The task is to find, among 12 crystals of space group R-3m, one with a mean nearest-neighbour distance of 2.8484 Å to within 0.0300 Å. I run SevenNet-l3i5 in SevenNet for one candidate after another. The mean atomic mass of all candidates is known beforehand. It is given in the following table.

```json
[
  {"candidate": "CoNi6Pt", "mean atomic mass (u)": 76},
  {"candidate": "NbCrN2", "mean atomic mass (u)": 43},
  {"candidate": "TaCo3", "mean atomic mass (u)": 89},
  {"candidate": "Al4Cd", "mean atomic mass (u)": 44},
  {"candidate": "Cs2LiInCl6", "mean atomic mass (u)": 60},
  {"candidate": "NaCdO2", "mean atomic mass (u)": 42},
  {"candidate": "Na3LiO2", "mean atomic mass (u)": 18},
  {"candidate": "RbYS2", "mean atomic mass (u)": 60},
  {"candidate": "Co2Ni3Si10", "mean atomic mass (u)": 38},
  {"candidate": "Y6AlGaC2", "mean atomic mass (u)": 65},
  {"candidate": "Mg3ZnSi4N8", "mean atomic mass (u)": 23},
  {"candidate": "Gd2PSe", "mean atomic mass (u)": 106}
]
```

Earlier results for crystals of space group R-3m show that those with a higher mean atomic mass mostly have a larger mean nearest-neighbour distance. I use this to choose the next candidate. I start with Co2Ni3Si10, which gives 2.3046 Å. That is too low, so I take a crystal with a higher mean atomic mass next: CoNi6Pt, whose mean atomic mass is 76 u. It gives 2.3863 Å. Since this falls short, the next candidate should have a higher mean atomic mass. I choose Gd2PSe, at 106 u, and get 2.8660 Å. The result lies within the tolerance, so this crystal is the one sought.